Selecting one of the crystals that contain yttrium by its formation energy

Among 14 crystals that contain yttrium, we seek one whose formation energy is -3.015 eV/atom, to within 0.100 eV/atom. Each candidate is calculated in turn with LDA, using SIESTA. Earlier work has established the mean nearest-neighbour distance of all candidates. The values are as follows.

```
candidate           mean nearest-neighbour distance (Å)
YAl2InN4 (C2/m)                                  2.1116
RbY2AgF8 (P2_1/m)                                2.2482
Y3TlC (Pm-3m)                                    2.6119
Y2AlInN4 (P3m1)                                  2.0747
YSc2N3 (C2/m)                                    2.2486
Ca2YTaF12 (C222)                                 2.0651
YTaO4 (P2/c)                                     1.9620
NaYO2 (P6_3/mmc)                                 2.1416
Y2ScInN4 (P2/m)                                  2.3138
Y2Pt2SiTe (R3m)                                  2.6799
YSc4N5 (Immm)                                    2.2191
Ba2YTaF12 (C222)                                 2.1145
YSc3In2P3N3 (C2/m)                               2.1997
YScN2 (C2/m)                                     2.2647
```

Since earlier results for crystals that contain yttrium show that a larger mean nearest-neighbour distance mostly accompanies a higher formation energy, we let the mean nearest-neighbour distance guide the choice. Starting with YSc3In2P3N3, we obtain -1.071 eV/atom. Since the value is too high, the next candidate should have a smaller mean nearest-neighbour distance. We choose YTaO4 (1.9620 Å), which gives -3.748 eV/atom. A straight line through the last two results puts the target at a mean nearest-neighbour distance of about 2.0271 Å. Of the remaining candidates, Ca2YTaF12 comes nearest (2.0651 Å), and it gives -4.066 eV/atom. The result for Ca2YTaF12 does not follow the expected tendency, moving away from the target. We conclude that the mean nearest-neighbour distance is not all that counts and carry on. Since the value is too low, the next candidate should have a larger mean nearest-neighbour distance. We choose Ba2YTaF12 (2.1145 Å), which gives -4.105 eV/atom. The result for Ba2YTaF12 has moved away from the target, contrary to the rule of thumb. Evidently the mean nearest-neighbour distance is not all that determines the outcome. The search continues. As the result is too low, we proceed to NaYO2, whose mean nearest-neighbour distance of 2.1416 Å is larger. The calculation gives -2.998 eV/atom. This meets the requirement, and the search is complete after five runs.